Which of 10 crystals of space group Cm that contain sulfur has a band gap of 1.02 eV, within 0.04 eV? To find out, the band gap is calculated with LDA in Quantum ESPRESSO 7.5, one candidate at a time. Each candidate's formation energy has been calculated before, and those values are collected below.

```json
[
  {"candidate": "Pt3Se4S2", "formation energy (eV/atom)": -0.4557},
  {"candidate": "Cd6Te3SeS2", "formation energy (eV/atom)": -0.4597},
  {"candidate": "Cr3Ag3Te3SeS2", "formation energy (eV/atom)": -0.1342},
  {"candidate": "MgCd2Hg2Te3S2", "formation energy (eV/atom)": -0.4592},
  {"candidate": "Cr3Ag3Te3Se2S", "formation energy (eV/atom)": -0.1090},
  {"candidate": "WMoC2S2", "formation energy (eV/atom)": 0.3059},
  {"candidate": "Al4Cd2Se3S5", "formation energy (eV/atom)": -0.9697},
  {"candidate": "Sr2ZrHfS5O", "formation energy (eV/atom)": -2.2108},
  {"candidate": "Mg3Hg2Te3S2", "formation energy (eV/atom)": -0.6738},
  {"candidate": "Zn5CdSe3S3", "formation energy (eV/atom)": -0.7163}
]
```

Earlier results for crystals of space group Cm that contain sulfur offer a useful guide: among them, a higher formation energy mostly goes with a smaller band gap. That pattern shapes the choice of which candidate to try.

The calculation begins with Cd6Te3SeS2 and returns 0.35 eV.

Since the value is below the target, the search moves to a crystal with a lower formation energy, namely Al4Cd2Se3S5 (-0.9697 eV/atom), which gives 1.70 eV.

A straight line through the last two results puts the target at a formation energy of about -0.7128 eV/atom. Of the crystals left, Zn5CdSe3S3 comes closest with -0.7163 eV/atom, and it gives 1.00 eV.

This result is close enough to the target of 1.02 eV, which makes this crystal the one sought.